We want the biaxial strain in its plane at which ReMoS4 (single layer) has a work function of 4.390 eV, within 0.009 eV. To find it, runs are made with PBE in SIESTA. The choice of settings is limited to -1.6, -0.8, 0, +0.8 and +1.6 %, and no further values can be calculated.

The first run, at 0 %, gives 4.428 eV.

This is above the target. With only one result, the direction is not yet known, so a second run at +1.6 % is needed. It yields 4.362 eV.

From the last two runs, a linear estimate places the target near +0.92 %. The run at +0.8 %, the nearest available, yields 4.408 eV.

No available setting meets the tolerance. The neighbouring settings +0.8 % and +1.6 % give results on either side of 4.390 eV, and the closest is +0.8 %, at 4.408 eV. Interpolating linearly between them, the target would be reached at roughly +1.11 %.